### Worked example: tuning the mean nearest-neighbour distance of Mg2Ge (antifluorite) through the thickness of a film with (311) faces

Problem: at which thickness of a film with (311) faces does the mean nearest-neighbour distance of Mg2Ge (antifluorite) reach 2.572 Å, within 0.005 Å? We answer this with PBEsol calculations in the unnamed code. Calculations are available only at the following settings: 5.8, 9.6, 13.4 and 17.3 Å.

At 13.4 Å, the first result is 2.664 Å. One run cannot show whether to increase or decrease the setting, and the value is too high. At 17.3 Å we obtain 2.680 Å. The value moved away from the target. Going to the other side, to 9.6 Å, yields 2.650 Å. The last step helped but did not go far enough. At 5.8 Å the result is 2.572 Å. That value lies close enough to the target of 2.572 Å, and the search stops after four runs.